The aim is to locate the biaxial strain in the (10-10) plane for which Al2SbAs (P3m1) has a density of 3.978 g/cm³, accurate to 0.010 g/cm³, and UPET calculations at the PET-MAD-S 1.6 level serve this purpose. Calculations are available only at -3.6, -2.4, -1.2 and 0 %, so the answer has to be drawn from these settings.

The search begins at -3.6 %, where the result is 4.169 g/cm³. The result so far was too high, and since stretching a crystal usually lowers its density, the next run used -1.2 %, which gave 4.036 g/cm³. A straight line through the last two runs reaches the target at about -0.2 %, and the nearest available setting, 0 %, gives 3.972 g/cm³. The result is therefore close enough to the target, and the search concluded after three runs.